r2SCAN calculations in VASP 6.6.1 are used to find at which pressure the density of Sn (diamond) equals 5.626 g/cm³, within 0.010 g/cm³. Calculations can be carried out only at the following settings: 0, 0.5, 1 and 2 GPa.

The first run, at 0 GPa, gives 5.566 g/cm³.

Because pressure raises the density, a value that is too low indicates which side to search next. The choice is 1 GPa, giving 5.689 g/cm³.

The last two runs, joined by a straight line, put the target near 0.49 GPa. 0.5 GPa is the closest available setting and gives 5.628 g/cm³.

This meets the target of 5.626 g/cm³ within the tolerance, and no further runs are needed after three runs.